This search addresses the biaxial strain in the (001) plane at which SiO2 (I-42d) attains a Debye temperature of 476.7 K (tolerance 0.4 K), using Quantum ESPRESSO at the PBEsol level. The accessible settings were limited to -3, -1.5, 0, +1.5 and +3 %, and no intermediate values were considered.

The first run, at 0 %, gives 476.1 K.

Since the value is too low and its dependence on the setting is not yet known, a run at -1.5 % is added, giving 477.0 K. With this value, the target of 476.7 K is reached within the tolerance after two runs, and the search was stopped.